### Search among crystals that contain lead for a specified value of the minimum direct gap

A minimum direct gap of 2.80 eV, within 0.10 eV, is sought among 9 crystals that contain lead. For this purpose, the candidates are calculated individually with GPAW at the HSE06@PBE level. The structures used here were obtained from a previous relaxation with PBEsol.

The table below summarizes the mean atomic mass of each candidate, which does not need to be calculated.

| candidate | mean atomic mass (u) |
|---|---|
| CaHfSnPbO6 (F-43m) | 64.0 |
| Pb3Se2S (P-3m1) | 135.3 |
| Cd4Pb4SeS7 (Cm) | 98.9 |
| CdPb3Te4 (C2/m) | 155.6 |
| TaPb2BiO6 (Amm2) | 90.0 |
| ZnPbSe2 (P3m1) | 107.6 |
| CsPbI3 (P4/mbm) | 144.2 |
| HfAl2PbO6 (R32) | 53.6 |
| RbPbBr3 (cubic perovskite) | 106.5 |

The choice of the next candidate was guided by earlier results for crystals that contain lead, according to which the minimum direct gap mostly falls as the mean atomic mass rises.

The first candidate is HfAl2PbO6, for which a minimum direct gap of 4.61 eV is obtained. This result is too high, so a crystal with a higher mean atomic mass is taken next: Cd4Pb4SeS7, with a mean atomic mass of 98.9 u. It gives 2.25 eV. Assuming a linear relation between the last two points, the target corresponds to a mean atomic mass of roughly 88.3 u. Among the candidates left, TaPb2BiO6 is closest at 90.0 u, and it yields 2.80 eV. This crystal is thus the one sought, and no further candidates were calculated. In total, three runs were made.